Calculations with MACE-MPA-0 in MACE, performed for one candidate at a time, were used to find which of 8 crystals of space group I4/mcm has a mean nearest-neighbour distance of 2.52 Å, within 0.03 Å.

The mean atomic mass of each candidate is already known and listed below.

| candidate | mean atomic mass (u) |
|---|---|
| Na2Hg | 82.19 |
| Ba3AlO5 | 57.66 |
| GaTlTe2 | 132.33 |
| SrSbNO2 | 51.08 |
| SrTiO3 | 36.70 |
| InTlSe2 | 119.29 |
| LaGaO3 | 51.33 |
| Mo5Si3 | 70.50 |

The choice of the next candidate was based on earlier results for crystals of space group I4/mcm, in which a higher mean atomic mass mostly accompanies a larger mean nearest-neighbour distance. The first candidate, Na2Hg, gives a mean nearest-neighbour distance of 3.22 Å. Being too high, the value calls for a lower mean atomic mass. For SrTiO3, with 36.70 u, the result is 2.12 Å. From the last two results, a straight line meets the target at a mean atomic mass of roughly 53.24 u. Among those left, LaGaO3 is nearest with 51.33 u, and its result is 2.09 Å. The result for LaGaO3 moved away from the target, contrary to the rule of thumb, so the mean atomic mass is evidently not the only factor. The search continues. Next, Mo5Si3 was chosen for its higher mean atomic mass of 70.50 u, since the previous value was too low. It yields 2.51 Å. Accordingly, this is the crystal being sought, found after four runs.